Question: at which biaxial strain in the (001) plane does the density of Al3In5AsP7 (Cm) reach 4.05 g/cm³, within 0.01 g/cm³? Calculations with PBEsol in VASP are used to answer it. For this search, runs are limited to -3, -1.5, 0, +1.5 and +3 %.

The search starts at -3 %, which gives 4.27 g/cm³. -1.5 % is chosen next because the value so far is too high and stretching a crystal usually lowers its density. It gives 4.20 g/cm³. The last two runs define a straight line that meets the target at about +1.7 %. At +1.5 %, the nearest setting available, the result is 4.09 g/cm³. A straight line through the last two runs reaches the target at about +2.6 %. The nearest available setting is +3 %, which gives 4.05 g/cm³. The result matches 4.05 g/cm³ within the tolerance. The search ends here.